This search looked for the thickness of a film with (101) faces that brought the mean nearest-neighbour distance of Tl2Au (I4/mcm) to 2.954 Å, within 0.006 Å, using PBE calculations in Quantum ESPRESSO. Only 4.5, 6.8, 9.1 and 11.4 Å were available as settings for the runs.

The search began at 4.5 Å, which gave 2.846 Å. Starting from an extreme setting gave a value that was too low. With every remaining setting on one side, 9.1 Å was tried next, and the result was 2.950 Å. Since this lay within the tolerance, the search was complete.